This section reports on a search for the pressure at which TiPbN2 (R-3m) attains a volume per atom of 12.668 Å³, with a tolerance of 0.030 Å³. All runs use PET-OMat-S in UPET 0.3.1. Only the settings 0, 2, 4, 6 and 8 GPa are open to calculation in the present work.

The initial run was made at 0 GPa and produced 13.283 Å³.

Because pressure lowers the volume per atom, a value that is too high indicates which side of the range to pursue. The run at 4 GPa was chosen on that basis and yields 12.944 Å³.

On a straight-line estimate through the last two results, the target lies at about 7.3 GPa. The next run was therefore made at 8 GPa, the nearest possible setting, and gave 12.651 Å³.

This lies within the tolerance of the target, and the search is concluded after three runs.